Calculations with RPBE (GPAW) were used to establish which strain along [001] under uniaxial stress brings the volume per atom of MgS (rock salt) to 18.32 Å³, with a tolerance of 0.01 Å³. At -1.5, -1, -0.5 and 0 %, and at no other setting, runs could be performed.

The first run, at -0.5 %, gives 18.27 Å³. Given that stretching a crystal usually gives it more volume, and that the value so far is too low, the next setting is 0 %. It gives 18.32 Å³. The result meets the target of 18.32 Å³ within the tolerance, which ends the search.